To find the pressure that gives Pb3Te2Se (P-3m1) a band gap of 0.809 eV (within 0.009 eV), we ran a series of HSE06@PBE calculations in GPAW. Keep in mind that the geometries come from an earlier relaxation with PBE. Only the settings 0, 1, 2 and 3 GPa can be used here, so any value in between has to be judged from these runs.

We start at 0 GPa. This gives 0.984 eV. Starting from an extreme setting, the first result was too high. Settings on that side are exhausted by definition, so we move inward to 2 GPa. The result there is 0.862 eV. The last two runs suggest, by a straight line, a setting of about 2.9 GPa. At 3 GPa, the closest available, the result is 0.804 eV. That meets the target within the tolerance, which ends the search after three runs.

All of the runs discussed so far are summarised below, in the order in which they were performed.

```
pressure (GPa),band gap (eV)
0,0.984
2,0.862
3,0.804
```